# Pressure needed for a chosen minimum direct gap in CdSe (zinc blende)

The minimum direct gap of CdSe (zinc blende) should come to 1.588 eV, within 0.008 eV. I search over the pressure, with GLLB-SC in GPAW 26.7.0. The geometries come from an earlier PBEsol relaxation. The available settings are 0, 1, 2, 3 and 4 GPa, and nothing in between.

Starting point 0 GPa. Result: 1.455 eV. I started at one end of the available settings and the value was too low. Every remaining setting lies on one side. With 1 GPa the value is 1.502 eV.

A linear estimate gives about 2.8 GPa. I take 3 GPa, the nearest setting, and get 1.585 eV. That is within the tolerance, so I stop here.

I collect all runs in the table below, earliest first.

```
pressure (GPa)  minimum direct gap (eV)
0                                 1.455
1                                 1.502
3                                 1.585
```